**Selection of a crystal with a required ionisation energy from films that contain selenium**

The aim is to identify, among 10 films that contain selenium, one whose ionisation energy equals 4.778 eV within 0.030 eV. Each candidate is calculated separately in GPAW using PBEsol. For each candidate, the mean nearest-neighbour distance is available from earlier work and appears in the table below.

| candidate | crystal structure | film | mean nearest-neighbour distance (Å) |
|---|---|---|---|
| BeSe(110) | zinc blende | 7.3 Å | 2.17 |
| SnPb2Se3(100) | I4/mmm | 8.6 Å | 2.84 |
| SnPb2TeSe2(010) | Imm2 | 6.2 Å | 2.83 |
| TlBiTeSe(11-20) | R3m | 6.6 Å | 2.83 |
| BaSe(001) | rock salt | 16.4 Å | 3.24 |
| TlCuSe2(110) | I-42d | 8.3 Å | 2.41 |
| GeSn2Te2Se(11-20) | P3m1 | 8.5 Å | 2.77 |
| Zn3TeSe2(10-10) | – | 10 Å, Te at the surface | 2.44 |
| PbSe(001) | rock salt | 15.4 Å | 2.93 |
| BaTiSe3(11-20) | P3m1 | 6.8 Å | 2.55 |

Earlier results for films that contain selenium show that those with a larger mean nearest-neighbour distance mostly have a lower ionisation energy. This trend guides the choice of the next candidate. TlBiTeSe(11-20) is taken as the starting candidate, and its ionisation energy is found to be 4.400 eV. With the value too low, BaTiSe3(11-20) is chosen next for its smaller mean nearest-neighbour distance of 2.55 Å. The calculation returns 4.969 eV. Too high, so GeSn2Te2Se(11-20) is tried next, with a larger mean nearest-neighbour distance of 2.77 Å. Its result is 4.607 eV. The search ends here without a match. Judging by the results obtained so far and by the rule that guided the search, the crystal sought should have a mean nearest-neighbour distance between 2.55 Å and 2.77 Å, yet none of the candidates not yet computed falls within that interval. The closest value found was that of GeSn2Te2Se(11-20), at 4.607 eV.